## A target density among crystals that contain silicon

The task: find one of 12 crystals that contain silicon whose density is 7.3 g/cm³, within 0.3 g/cm³. We calculate candidates one by one with PET-OMat-S in UPET. The table gives the known mean atomic mass of each candidate.

```
candidate             mean atomic mass (u)
ZrMoSi (Fmmm)                           72
ZnCdSiGeO6 (R3)                         37
SiP2C (P2_1)                            26
W2SiN (P4/mmm)                         102
HfVSi8C10 (Cm)                          29
PdPt3Si4 (P-1)                         100
Si3Ge (Fmm2)                            39
SrZn2Si2 (P-3m1)                        55
Sc2Si2O7 (Fd-3m)                        23
Ti2NiRuSi2 (R-3m)                       52
Si2Ge2PbC (Cm)                          70
Ti3Co2PtSi2Ge (Amm2)                    65
```

Earlier results for crystals that contain silicon show that those with a higher mean atomic mass mostly have a higher density. We use this to guide the choice.

We start with HfVSi8C10. The result is 4.3 g/cm³. Below the target. Next comes SrZn2Si2, with a higher mean atomic mass of 55 u. It gives 4.1 g/cm³. SrZn2Si2 breaks the rule of thumb. Its result moves away from the target. The mean atomic mass alone does not decide. We continue. We need a higher value, so we move to a higher mean atomic mass. ZrMoSi has 72 u and gives 7.2 g/cm³. That matches the target of 7.3 g/cm³, and we stop here after three runs.